**Search among crystals of space group P4/mmm for a target degree of spin polarisation near the Fermi level**

The question was which of 10 crystals of space group P4/mmm had a degree of spin polarisation near the Fermi level of 28 %, within 3 %. It was answered by PBEsol calculations in VASP, one candidate after another.

Known values of mean atomic mass for the candidates are listed below.

```
candidate  mean atomic mass (u)
BaSrMn2O6                    43
MnFePt6                     160
Mn2FeNi                      56
Fe4Co4CN                     49
Mn4Co4CS                     50
MnFePt2                     125
Mn4Co4CO                     48
Ru2SnPbO6                    62
Co4Ni4CN                     50
Ba2FeHgS4                    82
```

For crystals of space group P4/mmm, earlier results indicated that the degree of spin polarisation near the Fermi level is mostly lower where the mean atomic mass is higher. This was used to pick candidates.

Mn4Co4CO was taken as the first candidate. Its degree of spin polarisation near the Fermi level was 35 %. The value exceeded the target, so the search moved to a higher mean atomic mass, taking Mn2FeNi (56 u). It gave 28 %. This was the crystal that had been looked for, and the search ended after two runs.